Determining the pressure that yields a target minimum direct gap in Ba2HfTiO6 (P4mm)

For Ba2HfTiO6 (P4mm), the pressure is to be found at which the minimum direct gap equals 3.079 eV within 0.010 eV. To this end, a series of calculations is performed in VASP 6.6.1 with r2SCAN. Runs were possible at 0, 5, 10 and 20 GPa only, and the discussion below is confined to these settings.

The search begins at 0 GPa, where the result is 2.957 eV. The value obtained at the extreme setting used first is too low. This leaves only the settings on one side to be examined, beginning with 10 GPa, for which the calculation gives 3.081 eV.

This is sufficiently close to the target value of 3.079 eV, and the search ends here. An interpolation between the runs places the exact value of 3.079 eV at approximately 9.84 GPa.